# Finding a crystal with the right band gap among crystals that contain silicon

We want to find, among 12 crystals that contain silicon, a crystal with a band gap of 4.74 eV, allowing 0.30 eV either way. The band gap is calculated for one candidate after another with rSCAN in Quantum ESPRESSO. The structures used here were relaxed beforehand with PBEsol, another method.

The table below gives the mean atomic mass of each candidate, which we know beforehand.

```
candidate           mean atomic mass (u)
SrSi6N8 (Imm2)                      24.5
Si3N4 (I-43d)                       20.0
SiO2 (P6_3/mmc)                     20.0
TiSi (zinc blende)                  38.0
TiSiC2 (P6_3mc)                     25.0
SiO2 (P3_121)                       20.0
ZrHfSi2O8 (Pm)                      37.8
ZrTi2PtSi4 (Pm)                     61.8
TiSi (Cmmm)                         38.0
SiO2 (I-42d)                        20.0
CoPd2Si6 (P-3m1)                    48.9
CoIr2Si6 (P-3m1)                    68.0
```

Earlier results tell us something helpful about crystals that contain silicon: those with a higher mean atomic mass mostly have a smaller band gap. We let this guide the search.

1. We start with TiSi (zinc blende). The calculation gives 0.28 eV.
2. To bring the value up toward the target, we try Si3N4, with a lower mean atomic mass of 20.0 u. The result is 4.72 eV.

This lies within the tolerance, so the search ends with this crystal.